**Finding the thickness of a film with (110) faces at which HgS (zinc blende) reaches a target minimum direct gap**

Exercise: at which thickness of a film with (110) faces does the minimum direct gap of HgS (zinc blende) reach 0.254 eV, within 0.050 eV? Calculations with PBEsol in GPAW answer this. The search is restricted to 4.2, 8.3, 12.5 and 16.6 Å, since no other settings can be run.

We begin at 12.5 Å and obtain 0.444 eV. This is too high, and one run cannot show which way to go, so a second run is made at 4.2 Å. It gives 1.219 eV.

Moving this way made things worse. A run at 16.6 Å, on the other side, gives 0.280 eV. The result meets the target 0.254 eV within the tolerance, so no further run is needed.